At which share of Ge replaced by Ti does the lattice parameter c of GeO2 (P3_221) reach 5.8509 Å, within 0.0300 Å? I answered this with SevenNet-0 calculations in SevenNet. I have 0, 33.3, 66.7 and 100 % to choose from when setting up runs, and nothing in between.

At 66.7 % the result is 6.1464 Å. The value is above the target. To see which direction lowers it, I ran 33.3 % next and got 5.9108 Å. Still short of the target in the same direction. At 0 % the result is 5.7643 Å. The two neighbouring settings 0 % and 33.3 % enclose the target of 5.8509 Å, but both results miss it by more than the tolerance. The best I have is 33.3 %, which gives 5.9108 Å. By linear interpolation, the target would sit at about 20 %.